At which strain along [010] under uniaxial stress does the volume per atom of Nb4CN3 (Imm2) come to 10.947 Å³, within 0.010 Å³? This was answered with PBEsol calculations in VASP. Runs were possible only at 0, +1.2, +2.4 and +3.6 %.

At 0 %, the first run gave 10.771 Å³. The last value came out too low. As stretching a crystal usually gives it more volume, the appropriate side was clear, and +2.4 % produced 10.943 Å³. As this lay within the tolerance, the search stopped here, having used two runs.